To find out at which strain along [010] under uniaxial stress the transverse strain of Ag3Au (Pmmn) equals -0.6 % within 0.1 %, a series of EAM runs was made in LAMMPS. Keep in mind that results exist only at -2.4, -1.2, +1.2 and +2.4 %.

Starting at +1.2 %, we get -0.3 %. So far the result is too high. We know that a crystal that is stretched in one direction usually shrinks across it, so the search moves to +2.4 %. That run gives -0.6 %. That result is within the tolerance, which ends the search.